Selection of a crystal by maximum zone-centre phonon frequency without LO shift from crystals that contain boron

Calculations with PBEsol in Quantum ESPRESSO 7.5 are made for one candidate at a time, to find which of 10 crystals that contain boron has a maximum zone-centre phonon frequency without LO shift of 817.9 cm⁻¹ within 20.0 cm⁻¹. The table below lists the mean nearest-neighbour distance of the candidates as known from earlier calculations.

| candidate | structure | mean nearest-neighbour distance (Å) |
|---|---|---|
| AlBP2 | P3m1 | 2.0796 |
| BSi2Sb | I-42d | 2.1761 |
| BPSe4 | I-4 | 2.0848 |
| B6P | R-3m | 1.7618 |
| GaBAs2 | R3m | 2.1744 |
| HfB | rock salt | 2.3975 |
| B6As | R-3m | 1.7823 |
| HfB2 | P6/mmm | 2.0371 |
| CoB | CsCl type | 2.1261 |
| AlBAs2 | P-4m2 | 2.2159 |

Earlier results for crystals that contain boron show that a larger mean nearest-neighbour distance mostly goes with a lower maximum zone-centre phonon frequency without LO shift. This is used to guide the choice.

1. A maximum zone-centre phonon frequency without LO shift of 1055.5 cm⁻¹ is obtained for the first candidate, B6P.
2. The result exceeds the target, and a candidate with a larger mean nearest-neighbour distance is therefore chosen, namely AlBP2 (2.0796 Å). It yields 695.4 cm⁻¹.
3. From a linear estimate through the last two results, the target corresponds to a mean nearest-neighbour distance of about 1.9715 Å. The closest remaining candidate is HfB2, with 2.0371 Å, which yields 821.8 cm⁻¹.

The target is met by this crystal, so no further candidates are examined.